The target is a mean nearest-neighbour distance of 1.7251 Å ± 0.0002 Å for SiC (R-3m). The thickness of a film with (11-20) faces is varied and each setting is evaluated with non-SCC DFTB in DFTB+ 25.1. Calculations are available only at the following settings: 4.6, 6.2, 7.7 and 9.3 Å.

An initial run at 9.3 Å gives 1.7255 Å. An extreme setting was tried first. Its result was too high, which leaves only the settings on one side of it. Of these, 6.2 Å is run next and gives 1.7211 Å. The results at 6.2 Å and 9.3 Å bracket the target. A run at 7.7 Å, between them, yields 1.7250 Å. With this result inside the tolerance, the search concludes after three runs.